We determine, through calculations with r2SCAN in the unnamed code, the share of Si replaced by Al at which the lattice parameter c of ZrTiSi2 (P2_1/m) equals 6.8197 Å within 0.0040 Å. Because the runs could be performed only at 0, 6.25, 12.5 and 25 %, the search for the wanted value is restricted to these settings.

The first run, at 25 %, gives 6.9022 Å.
With the first run at a limit of the range and its value too high, the search could move in one direction only. It turned next to 6.25 %, and the result was 6.8098 Å.
Since the target falls between the values at 6.25 % and 25 %, we try 12.5 %, which lies in between, and obtain 6.8294 Å.
Between 6.25 % and 12.5 %, two neighbouring settings, the result crosses 6.8197 Å, but neither value is close enough to count. The best available is 12.5 %, which gives 6.8294 Å. Interpolating linearly between the two suggests that the target would be met at about 9.4 %.

Taken together, the runs form the sequence shown in the table below, from first to last.

```json
[
  {"share replaced (%)": 25, "c (Å)": 6.9022},
  {"share replaced (%)": 6.25, "c (Å)": 6.8098},
  {"share replaced (%)": 12.5, "c (Å)": 6.8294}
]
```